Goal: find the biaxial strain in the (001) plane that gives ZrS (P4/nmm) a density of 6.205 g/cm³, to within 0.008 g/cm³. Method: LDA in GPAW 26.7.0. Only -2.25, -1.5, -0.75 and 0 % can be used as settings.

The search begins at 0 %, where the value is 6.080 g/cm³. We try -1.5 % next, because the value is too low and stretching a crystal usually lowers its density. The run gives 6.204 g/cm³. This is within the tolerance. The search ends after two runs.